Finding a match for a given maximum atomic spin moment in crystals that contain germanium

This memo tracks a search over 12 crystals that contain germanium. Target maximum atomic spin moment: 1.08 μB, within 0.10 μB. Runs use PBE in VASP, one crystal at a time. The crystal structures were relaxed beforehand with PBEsol.

Earlier runs already give the density of states near the Fermi level for all candidates. See the table.

```
candidate            DOS within 0.2 eV of the Fermi level (states/eV per atom)
Fe2Co4GePb (P4/mmm)                                                        0.7
LaCrGe2 (Cmcm)                                                             0.6
Mn2SiGe (P2_1)                                                             0.7
TaFeGe2O6 (P4/mmm)                                                         0.4
Pd3Ru3Si2Ge (P-6)                                                          0.9
V6GaGe (Pm-3)                                                              1.6
CrCd2Ge2 (Imm2)                                                            0.4
Mn3Ge (Cu3Au type)                                                         1.1
Mn2GaCo4Ge (R-3m)                                                          0.4
FeGe (P2_13)                                                               0.8
MnHg2Ge2 (Fmmm)                                                            0.4
Co3Pd3Si2Ge (P-6)                                                          0.9
```

For crystals that contain germanium, earlier results show a trend: those with a higher density of states near the Fermi level mostly have a smaller maximum atomic spin moment. The search uses this.

1. The first run is on Mn2GaCo4Ge. It gives 2.81 μB.
2. Too high, so we look for a higher density of states near the Fermi level. Pd3Ru3Si2Ge has 0.9 states/eV per atom. It gives 0.20 μB.
3. Too low. We choose LaCrGe2, with a lower density of states near the Fermi level of 0.6 states/eV per atom. It gives 3.07 μB.
4. By a straight line through the last two results, the target lies near 0.8 states/eV per atom in density of states near the Fermi level. FeGe is closest at 0.8 states/eV per atom. It gives 1.12 μB.

This crystal fits the target 1.08 μB. The search ends here, after four runs.